Task: find the pressure at which the width of the top valence band of Cs2NaBiF6 (Fm-3m) reaches 0.63 eV, within 0.01 eV. Calculations with PBE in the unnamed plane-wave code answer this. The answer must come from runs at -2, -1, 0, 0.3, 0.7, 1.5, 3, 5, 7.5 and 10 GPa, since these are the only settings that can be computed.

At 0 GPa, the result is 0.59 eV. The value is below target. To find the direction, the next run is at 0.3 GPa: 0.60 eV. A straight-line estimate gives about 1.20 GPa. The nearest setting, 1.5 GPa, yields 0.63 eV. The result lies within the tolerance, and no further runs are needed.